## Tuning the lattice parameter a of InP (zinc blende) by share of In replaced by Al

For InP (zinc blende), the share of In replaced by Al is sought at which the lattice parameter a comes to 5.81 Å, with a tolerance of 0.02 Å. Each run uses PBEsol as implemented in SIESTA 5.4.2. The available runs are restricted to the settings 0, 25, 50, 75 and 100 %.

The initial run is made at 50 % and gives 5.70 Å. The value is too low, but one run alone does not indicate the direction of change, so a second run follows at 100 %, giving 5.49 Å. From the last two runs, a linear estimate puts the target at approximately 24 %. The next run is therefore at 25 %, the nearest setting available, and gives 5.80 Å. With this result the target of 5.81 Å is met within the tolerance, and the search ends.